## Targeting a given density within crystals of the CsCl type

The search covers 14 crystals of the CsCl type, looking for a density of 16.495 g/cm³ with a tolerance of 0.400 g/cm³. Each candidate is calculated separately with r2SCAN in GPAW.

The search can draw on the mean atomic mass, which is known for every candidate:

| candidate | mean atomic mass (u) |
|---|---|
| LaIn | 126.86 |
| HfW | 181.17 |
| KI | 83.00 |
| CoSi | 43.51 |
| LaHg | 169.75 |
| CdAu | 154.69 |
| MnRu | 78.00 |
| PtRu | 148.07 |
| PbO | 111.60 |
| LiAg | 57.41 |
| KAu | 118.03 |
| LiBi | 107.96 |
| YCu | 76.23 |
| ZnCu | 64.46 |

Within crystals of the CsCl type, those with a higher mean atomic mass have mostly shown a higher density in earlier results, and the selection follows this rule.

The search opens with LiAg, at 6.098 g/cm³.

A value that is too low calls for a higher mean atomic mass, so LaHg, whose mean atomic mass is 169.75 u, is calculated next, giving 9.429 g/cm³.

This is too low, so a crystal with a higher mean atomic mass is next: HfW, with 181.17 u. It gives 16.332 g/cm³.

This crystal meets the target of 16.495 g/cm³, so the search ends after three runs.